For ScInN2 (C2/m), we searched for the share of In replaced by Al that brings the lattice parameter a to 16.462 Å, allowing a deviation of 0.050 Å, using PBEsol as implemented in VASP. Runs are available at 0, 33.3, 66.7 and 100 % and at no other settings.

Our first calculation was done at 0 %. It yields 16.726 Å. Because the first run was already at a limit of the range and came out too high, the remaining choices all fall on one side. 66.7 % was next in line and produced 16.106 Å.

From a straight line through the last pair of results, the target should be reached near 28 %. The nearest setting available to us is 33.3 %, and it yields 16.448 Å. The result falls within the tolerance, so this setting is the one we keep.

All of the runs described above are summarised in the following table, in chronological order.

```
share replaced (%)   a (Å)
0                   16.726
66.7                16.106
33.3                16.448
```